Screening crystals of four elements by Debye temperature

Target: a Debye temperature of 630.41 K, give or take 10.00 K. Candidates: 13 crystals of four elements. Method: PBEsol in GPAW 26.7.0, one crystal per run.

From earlier calculations, the mean nearest-neighbour distance of each candidate is already known:

```
candidate    structure  mean nearest-neighbour distance (Å)
Al4SbAs2P          I-4                               2.4466
TiTaSi2Ge2        F222                               2.5721
K4CdAsP            R3m                               2.9223
SnPb2Te2S        P-3m1                               3.0509
LaYNb2O8            C2                               1.9541
Ti3Nb3SiGe2      P-62m                               2.5804
KLaZr2O6        P4/mmm                               2.2118
ScAlIn2N4         P2/m                               2.1843
YAgSO             Pmm2                               2.2871
Ga2CdGeAs4       I-42m                               2.4714
Ge2SnSe2S         P3m1                               2.7063
LiTiFePt         F-43m                               2.5577
CdHg2Te2S         P3m1                               2.6698
```

The choice is guided by earlier results for crystals of four elements, in which a larger mean nearest-neighbour distance mostly meant a lower Debye temperature.

1. We start with LiTiFePt, which gives 333.84 K.
2. Too low. So next a crystal with a smaller mean nearest-neighbour distance: ScAlIn2N4, whose mean nearest-neighbour distance is 2.1843 Å. It gives 627.35 K.

With 627.35 K, ScAlIn2N4 is within the tolerance. Done after two runs.